For Pd6Si2Ge (P-6), the goal is an in-plane stress of −5.2 GPa, with a tolerance of 0.4 GPa. The setting to vary is the biaxial strain in the (0001) plane, and each run is a PBEsol calculation in CP2K. The available runs cover -3, -1.5, +1.5 and +3 % and nothing in between.

The search opens at +1.5 %, where the result is 1.7 GPa. So far the result is too high, and more stretching needs more tensile stress. That points the search toward −1.5 %, where the value becomes −2.5 GPa. A linear estimate from the last two results points to about −3.4 %. We run the nearest available setting, −3 %, and get −5.3 GPa. With the target reached within the tolerance, no further runs are needed. In total the search took three runs.